The question considered here is which pressure brings the band gap of Si3Ge5 (P3m1) to 0.80 eV, to within 0.01 eV. It is answered by calculations in VASP 6.6.1 with HSE06. Structural relaxation had been carried out beforehand with PBE, and the resulting structures were used without further change. Runs were possible at 0, 2, 4 and 6 GPa only, and the discussion below is confined to these settings.

As a starting point, the calculation at 0 GPa gives 0.85 eV. An extreme setting was chosen for the first run, and the result exceeds the target. Consequently the search is confined to one side of the range. The next run, at 4 GPa, returns 0.79 eV. The result agrees with the target of 0.80 eV to within the tolerance, so no further runs are required. By interpolation between the results, the setting for exactly 0.80 eV is estimated at about 3.33 GPa.